We search for the biaxial strain in the (010) plane that brings the density of TaNbAl2O8 (Cm) to 5.088 g/cm³. The tolerance is 0.010 g/cm³. All runs use MACE-MPA-0 in MACE 0.3.16. The runs are limited to -2, -1, 0, +1 and +2 %.

We start at 0 %. The result is 5.152 g/cm³. So far the result is too high. Since stretching a crystal usually lowers its density, the next run uses +1 %. The result is 5.086 g/cm³. This is close enough to the target of 5.088 g/cm³. The search is complete. An interpolation between the runs puts exactly 5.088 g/cm³ at roughly +0.97 %.